### Finding the share of N replaced by As at which BN (zinc blende) reaches the wanted lattice parameter a

The task is to find the share of N replaced by As giving BN (zinc blende) a lattice parameter a of 3.575 Å, to within 0.060 Å. Runs are done with LDA in VASP 6.6.1. Only the settings 0, 25, 50, 75 and 100 % are available for runs.

The first run, at 25 %, gives 3.920 Å.

Too high. One point gives no direction, so the second run is at 0 %, giving 3.585 Å.

This is within tolerance of the target, so the search ends.